We look among 9 crystals of space group Amm2 that contain phosphorus for one with a density of states near the Fermi level of 0.36 states/eV per atom, within 0.01 states/eV per atom. The candidates are calculated one after the other with PBE, using Quantum ESPRESSO.

As a guide, the table below shows the mean atomic mass of each candidate, known beforehand.

| candidate | mean atomic mass (u) |
|---|---|
| Au2PbAsP | 141.4 |
| Au4GePbP4 | 119.2 |
| Au2PbBiP | 168.2 |
| Ta2Nb3P5 | 79.5 |
| In3BiAs3P | 101.1 |
| AlB3Sb2P2 | 45.6 |
| AlB3SbP3 | 34.3 |
| In3AuAs3P | 99.6 |
| Au2PbSbP | 150.8 |

Within crystals of space group Amm2 that contain phosphorus, earlier calculations suggest that a higher mean atomic mass usually comes with a higher density of states near the Fermi level. That tendency guides which candidate is tried next.

The first candidate is Ta2Nb3P5, whose density of states near the Fermi level comes out as 0.20 states/eV per atom. The result is below the target. We therefore move to a higher mean atomic mass and take Au2PbSbP (150.8 u), which gives 0.39 states/eV per atom. From the last two results, a straight line suggests a mean atomic mass of about 139.5 u. The remaining candidate closest to this is Au2PbAsP (141.4 u), giving 0.36 states/eV per atom. This is the crystal that was sought, so the search stops after three runs.